### Tuning the volume per atom of GaInN2 (P3m1) by strain along [0001] under uniaxial stress

The strain along [0001] under uniaxial stress is sought at which the volume per atom of GaInN2 (P3m1) comes to 13.364 Å³, within 0.006 Å³. The volume per atom is calculated with PBEsol in VASP 6.6.1. The admissible settings are -1, -0.5, 0, +0.5 and +1 %, and no others.

Run 1 (0 %): 13.399 Å³. Result so far: too high. Known relation: stretching a crystal usually gives it more volume. Next setting accordingly: -0.5 %. Value: 13.367 Å³. This is close enough to the target, and the search ends here after two runs.